For ScGaN2 (R-3m), the strain along [0001] under uniaxial stress was sought at which the uniaxial stress equalled 5.603 GPa to within 0.600 GPa. All runs used PBE in VASP. No runs could be made outside the settings -1.5, -0.75, +0.75 and +1.5 %.

The search started at −0.75 %, which gave −2.803 GPa.

It was known that more stretching needs more tensile stress. As the current value was too low, the search moved to +1.5 %, which gave 5.614 GPa. That value lay within the tolerance, and the search was closed.